For Ni3PdSi4 (Pm), the share of Ni replaced by Ir is varied until the lattice parameter a comes within 0.010 Å of 5.358 Å, with each setting calculated in MACE at the MACE-MPA-0 level. The available settings are limited to 0, 16.7, 50, 83.3 and 100 %, and no runs are possible at other values.

At 83.3 %, a value of 5.463 Å is obtained in the first run. As the value exceeds the target and the direction of change is not yet known, a further run at 100 % is carried out. It yields 5.526 Å. The last two runs are joined by a straight line, which meets the target at roughly 55 %. A run at 50 %, the nearest available setting, yields 5.360 Å. This is within the tolerance around the target of 5.358 Å, and the search is ended after three runs.